**Search over thickness of a film with (110) faces for a given electron affinity of ZnSe (zinc blende)**

This search determines the thickness of a film with (110) faces that gives ZnSe (zinc blende) an electron affinity of 3.417 eV within 0.040 eV. Each run is a PBE calculation in GPAW. Only the following settings can be computed: 4.1, 8.1, 12.2 and 16.2 Å.

Starting at 16.2 Å, the result is 4.147 eV.

The first run used the setting at one end of the range. Its value was too high. Only settings on one side are left, so 12.2 Å is next. It gives 4.045 eV.

The previous step did not go far enough, so 8.1 Å is tried next, with the result 3.879 eV.

Continuing in the same direction, the next run is at 4.1 Å and yields 3.431 eV.

The result lies close enough to the target of 3.417 eV, so no further run is needed.